This entry records a search for the biaxial strain in the (0001) plane at which NaLiNb2O6 (R3) has a mean nearest-neighbour distance of 1.9619 Å, to within 0.0007 Å. All runs use PET-MAD-S 1.6 in UPET. It should be recorded that runs were possible at 0, +1.2, +2.4 and +3.6 % and at no other settings.

At +2.4 %, the result was 1.9564 Å. It is known that stretching a crystal usually moves its atoms apart. As the present value is too low, the search moved to +3.6 %, which gave 1.9617 Å. The result agrees with the target of 1.9619 Å within the tolerance, so no further runs are needed. The search took two runs.